## Selection among crystals of space group I4mm of a crystal with a prescribed minimum direct gap

A minimum direct gap of 3.03 eV, within 0.20 eV, is to be found among 16 crystals of space group I4mm. Calculations with HSE06 in VASP are carried out for one candidate at a time. The crystal structures had been relaxed beforehand with PBE.

Values of the mean atomic mass, known beforehand for every candidate, are collected in the following table.

```
candidate      mean atomic mass (u)
YScInN3                          48
ZrTiGe2O6                        38
TaNbO5                           51
Ba4ZrHf2TiO12                    62
Ge4PbTe3Se2                     104
CaLaAlO4                         39
Sn2Pb3Te3Se2                    140
TiWO5                            45
Cs5Sr2BiSb2                     129
Ge5Te3SeS                        86
TaSbO5                           55
ZrTiPb2O6                        65
ScBiSeO2                         73
BaSrTi2O6                        42
BaTi2SnO6                        45
Sn5Te3SeS                       109
```

In earlier results for crystals of space group I4mm, the minimum direct gap mostly falls as the mean atomic mass rises, a higher mean atomic mass going with a smaller minimum direct gap. This trend guides the selection.

1. For the first candidate, ZrTiPb2O6, the calculation gives 4.33 eV.
2. To lower the result, a crystal with a higher mean atomic mass is required, and Ge5Te3SeS, with 86 u, is selected. It gives 0.68 eV.
3. A straight line through the last two points meets the target at a mean atomic mass of about 72 u. The candidate nearest to this among those left is ScBiSeO2 (73 u), which gives 2.71 eV.

After three runs, the search was ended without a match. On the basis of the results obtained and the rule that guided the search, the wanted crystal would be expected to have a mean atomic mass between 65 u and 73 u, but none of the untried candidates falls in that interval. The closest result was obtained for ScBiSeO2, with 2.71 eV.